Data on InP (zinc blende): in-plane stress versus biaxial strain in the (110) plane

The aim here is to find the biaxial strain in the (110) plane at which the in-plane stress of InP (zinc blende) reaches 2.45 GPa within 0.30 GPa, using PBEsol calculations in VASP. Runs are available at -2, -1, +1 and +2 % and at no other settings, which means the setting in question can only be one of these.

A first calculation at -2 % yields -2.63 GPa. It is known that more stretching needs more tensile stress. With the current value too low, this pointed the search toward +1 %, and the run there gave 1.28 GPa. Drawing a straight line through the two most recent points puts the target at roughly +1.9 %, and the run at +2 %, the nearest available setting, yields 2.50 GPa. The result is within the tolerance of the target, which concludes the search.